I searched 11 films that contain magnesium for a surface energy of 0.731 J/m² within 0.080 J/m². The surface energy of each candidate was computed individually with MACE-MPA-0+D3(BJ) in MACE.

Earlier calculations provide the following values of the mean nearest-neighbour distance for the candidates.

\begin{tabular}{lrrr}
\hline
candidate & crystal structure & film & mean nearest-neighbour distance (Å) \\
\hline
MgS(001) & rock salt & 10.4 Å & 2.5315 \\
MgZnSeS(11-20) & P3m1 & 6.1 Å & 2.3647 \\
MgHf2O5(001) & Cmcm & 10.5 Å & 1.9728 \\
Mg4SiGe(101) & P4/mmm & 10.9 Å & 2.6797 \\
YbMg2Sb2(0001) & P-3m1 & 14.8 Å & 2.8624 \\
MgZnO2(10-10) & R-3m & 5.2 Å & 1.9459 \\
Mg2ZnCd2S5(100) & Imm2 & 6.0 Å & 2.4057 \\
Mg5CdO6(100) & C2/m & 9.2 Å & 2.0784 \\
SrMg2CO(11-20) & P3m1 & 7.5 Å & 2.1409 \\
MgZn3O4(010) & Amm2 & 7.9 Å & 1.9197 \\
MgTi2O5(001) & Cmcm & 15.2 Å & 1.8666 \\
\hline
\end{tabular}

The choice was guided by earlier results for films that contain magnesium, in which a larger mean nearest-neighbour distance mostly came with a lower surface energy.

A first calculation for MgHf2O5(001) gave 1.899 J/m². This is too high, so I turned to a crystal with a larger mean nearest-neighbour distance: MgS(001), whose mean nearest-neighbour distance is 2.5315 Å. It gave 0.710 J/m². Its value matches the target of 0.731 J/m² within the tolerance, so this is the crystal I was looking for.